We want to find the biaxial strain in its plane at which HfSn2S6 (single layer) has a film height of 2.88 Å, within 0.01 Å. The runs are done with r2SCAN, using VASP 6.6.1. The calculations are limited to a fixed set of settings, namely 0, +1.2, +2.4 and +4.8 %, and no values in between are available.

The first run, at +2.4 %, gives 2.85 Å. The value is below the target. With a single point the direction is not yet known, so a second run follows at +4.8 %. It gives 2.79 Å. A linear estimate from the last two runs puts the target at roughly +1.2 %. The nearest setting is +1.2 %, which gives 2.88 Å. This is within the tolerance, and the search is complete after three runs.